# Setting the mean nearest-neighbour distance of VO2 (Pnma) by adjustment of biaxial strain in the (001) plane

The objective is a mean nearest-neighbour distance of 1.8431 Å for VO2 (Pnma), to within 0.0009 Å, by adjusting the biaxial strain in the (001) plane. Each run is a PBE calculation in Quantum ESPRESSO. Calculations are available only at the following settings: 0, +1.5, +3 and +4.5 %.

An initial run is made at 0 % and gives 1.8305 Å. With the result too low, the next setting is chosen on the side indicated by physics: stretching a crystal usually moves its atoms apart. The run at +1.5 % returns 1.8352 Å. Drawing a straight line through the two most recent results gives an estimate of about +4.0 %. At +4.5 %, the nearest setting available, the value is 1.8452 Å. As the runs at +1.5 % and +4.5 % bracket the target, +3 % is tried next. It gives 1.8408 Å. The neighbouring settings +3 % and +4.5 % give results on either side of 1.8431 Å, and both miss the tolerance. The best available setting is therefore +4.5 %, with 1.8452 Å. On a straight line between the two results, the target corresponds to about +3.8 %.